Which of 8 crystals with the cubic perovskite structure has a minimum direct gap of 1.91 eV, within 0.10 eV? The minimum direct gap is calculated for one candidate at a time with LDA in Quantum ESPRESSO. All calculations start from structures that were relaxed earlier with r2SCAN.

As a guide, the mean atomic mass of each candidate, already known, is listed in the following table.

| candidate | mean atomic mass (u) |
|---|---|
| AlBiO3 | 56.8 |
| CsSnI3 | 126.5 |
| KGeI3 | 98.5 |
| SrZrO3 | 45.4 |
| CaZrO3 | 35.9 |
| BaLiF3 | 40.3 |
| BaZrO3 | 55.3 |
| KTaO3 | 53.6 |

In earlier results for crystals with the cubic perovskite structure, those with a higher mean atomic mass mostly had a smaller minimum direct gap. This trend is used to decide which candidate to try next.

Candidate 1 is CaZrO3, giving 3.54 eV. The value is too high, so the search turns to a higher mean atomic mass: AlBiO3, at 56.8 u, gives 1.93 eV. That is within the tolerance, so this is the crystal the search was meant to find.